Objective: a minimum direct gap of 1.27 eV ± 0.01 eV for Li3Ag2F5 (Immm), reached by adjusting the biaxial strain in the (001) plane. Method: PBEsol+D3(BJ), run in SIESTA. The geometries were taken from a previous relaxation with PBEsol. Only -1.6, -0.8, 0, +0.8 and +1.6 % are available as settings for the runs.

At 0 %, the first calculation yields 1.15 eV.

Too low. With one point the trend is unknown, so +0.8 % is tried next, giving 1.21 eV.

A straight line through the two latest points meets the target near +1.60 %, so +1.6 % is chosen. Result: 1.26 eV.

The search ends here, since the result is close enough to the target. Total: three runs.

The table below lists all runs described above, in the order in which they were made.

| strain (%) | minimum direct gap (eV) |
|---|---|
| 0 | 1.15 |
| 0.8 | 1.21 |
| 1.6 | 1.26 |